### Target ionisation energy within films that contain oxygen: candidate search

The ionisation energy is calculated with PBEsol in VASP 6.6.1 for one candidate at a time, until one of 11 films that contain oxygen gives 6.064 eV within 0.200 eV.

Earlier calculations give the following values of mean nearest-neighbour distance for the candidates.

| candidate | crystal structure | film | mean nearest-neighbour distance (Å) |
|---|---|---|---|
| PbO2(001) | rutile | 3.4 Å | 2.09 |
| MgTiO3(001) | C2/m | 12.7 Å | 1.90 |
| Mg3ZnO4(010) | C2/m | 7.5 Å | 2.03 |
| ScInO3(100) | C2/m | 11.5 Å | 2.05 |
| SnO2(001) | Pbcn | 5.3 Å | 2.01 |
| TaNO(100) | C2/m | 6.2 Å | 1.95 |
| GeO2(001) | P4_12_12 | 10.8 Å | 1.73 |
| TiO2(001) | I4_1/amd | 11.9 Å | 1.93 |
| TiSiO4(010) | Cmmm | 12.6 Å | 1.81 |
| LaCuSO(100) | P4/nmm | 5.9 Å | 2.25 |
| BaSrPdO3(001) | – | 13 Å, Ba at the surface | 2.20 |

Among films that contain oxygen, a larger mean nearest-neighbour distance has mostly been found together with a lower ionisation energy in earlier calculations, and the search is guided accordingly. The first candidate is TiSiO4(010), with an ionisation energy of 7.687 eV. This is too high, so a crystal with a larger mean nearest-neighbour distance is taken next: TaNO(100), with 1.95 Å. It gives 7.407 eV. Too high. A larger mean nearest-neighbour distance is chosen next, that of ScInO3(100) (2.05 Å), which yields 6.190 eV. This crystal is therefore the one that was sought, and the search ends.